Question: which of 14 crystals of space group P-6m2 has a maximum zone-centre phonon frequency without LO shift of 1023.42 cm⁻¹, within 30.00 cm⁻¹? Method: r2SCAN+D3(BJ) in VASP 6.6.1, one candidate per run.

The volumes per atom of the candidates come from earlier calculations. They are as follows.

| candidate | volume per atom (Å³) |
|---|---|
| B2PN | 13.190 |
| Ga2SeS | 22.975 |
| AlBPN | 15.525 |
| AlSe | 24.859 |
| Ga2TeSe | 27.452 |
| AlBAsN | 16.792 |
| AlBSbN | 19.912 |
| Al2SeS | 23.209 |
| In2SeS | 28.043 |
| MoTeSe | 22.799 |
| InSe | 29.557 |
| In2TeSe | 32.813 |
| GaInS2 | 23.919 |
| Al2TeSe | 28.013 |

For crystals of space group P-6m2, the maximum zone-centre phonon frequency without LO shift mostly falls as the volume per atom rises. Earlier results show this. The choice of the next candidate follows it. AlBAsN is calculated first. It gives 971.65 cm⁻¹. Too low. AlBPN is chosen next for its smaller volume per atom of 15.525 Å³. The result is 1035.16 cm⁻¹. This crystal is the match. The search took two runs.